The goal is a formation energy of -0.637 eV/atom, to within 0.100 eV/atom, among 12 crystals of four elements. Candidates are calculated one after another with r2SCAN in the unnamed plane-wave code.

The candidates and their known mean atomic mass:

| candidate | structure | mean atomic mass (u) |
|---|---|---|
| KNaNb2O6 | R3m | 34 |
| Ca2TaAlO6 | Fm-3m | 38 |
| Ga3BSbP3 | Pmm2 | 54 |
| Al3NiPtRh | P4mm | 73 |
| Ga2Cu2Se3S | C2 | 67 |
| Ca2ScRuO6 | Fm-3m | 32 |
| Al3Ga2AsP4 | R3m | 42 |
| Mg2Zn3TeSe4 | R3m | 69 |
| NaCuRe2O8 | I-4 | 49 |
| Sc2GaB3Sb6 | P3m1 | 77 |
| TaVMoC3 | P3m1 | 61 |
| Ba8As4H2O | I4/mmm | 94 |

Among crystals of four elements, a higher mean atomic mass has mostly gone with a higher formation energy in earlier results, and the search uses this.

The first candidate is NaCuRe2O8, with a formation energy of -1.625 eV/atom.

Since that is too low, Ga2Cu2Se3S, with a higher mean atomic mass of 67 u, is next. Result: -0.610 eV/atom.

The crystal fits the target -0.637 eV/atom. The search is finished.